The question is at which strain along [100] under uniaxial stress the transverse strain of SiGeN2O (Cc) reaches −0.24 %, within 0.04 %. I answer it with PBE calculations in VASP. I can run the calculations at -2, -1, +1 and +2 % and at no other settings.

Starting at −1 %, I get a value of 0.14 %. The value so far is too high. Since a crystal that is stretched in one direction usually shrinks across it, I move to +2 %, which gives −0.43 %. Drawing a straight line through the last two results, I expect the target near +1.0 %. I run the nearest available setting, +1 %, and get −0.23 %. This meets the target −0.24 % within the tolerance, so no further runs are needed.

I put all the runs described so far into the following table, in the order I made them.

```
strain (%),transverse strain (%)
-1,0.14
2,-0.43
1,-0.23
```